The task is to find, among 15 crystals that contain aluminium, a crystal with a Fermi velocity of 2.76 ×10⁵ m/s. The tolerance is 0.30 ×10⁵ m/s. The calculations use PBE in GPAW, one candidate at a time.

For each candidate, earlier calculations provide the volume per atom. The table collects these values.

```
candidate   structure  volume per atom (Å³)
Al2Ru           P-3m1                 15.12
AlAgRuW         F-43m                 15.46
AlInSbAs          R3m                 29.64
AlNi2Ge       Heusler                 12.37
AlAg3           Fm-3m                 17.19
AlGaCo2        P4/mmm                 11.87
Al2RhRu       Heusler                 13.56
NbAlCo2        P4/mmm                 12.89
CrAl3      Cu3Au type                 14.85
AlCo2Cu         P-6m2                 11.97
Al2CoCu       Heusler                 12.49
AlCo3      Cu3Au type                 11.50
TiAl2Ni          P3m1                 14.75
AlInCu2          P2/m                 16.24
AlAgTe2          R-3m                 24.96
```

Among crystals that contain aluminium, a larger volume per atom mostly goes with a higher Fermi velocity. Earlier results show this. We use it to choose the next candidate. The first crystal tried is Al2Ru. The result is 5.07 ×10⁵ m/s. The result is too high. The search moves to a smaller volume per atom. The next candidate is AlCo3, at 11.50 Å³. It yields 1.57 ×10⁵ m/s. A straight line through the last two results puts the target at a volume per atom of about 12.73 Å³. Among the remaining candidates, NbAlCo2 comes nearest, at 12.89 Å³. It gives 3.80 ×10⁵ m/s. The last two results define a straight line. That line reaches the target at a volume per atom of about 12.24 Å³. Of the candidates left, AlNi2Ge is nearest (12.37 Å³). It yields 7.11 ×10⁵ m/s. The result for AlNi2Ge is further from the target than before. This runs against the rule of thumb. Other factors besides the volume per atom play a part. The search continues. Since the result is too high, the next candidate has a smaller volume per atom. It is AlGaCo2, whose volume per atom is 11.87 Å³. The calculation gives 2.52 ×10⁵ m/s. This crystal meets the target within the tolerance. No further candidates are needed.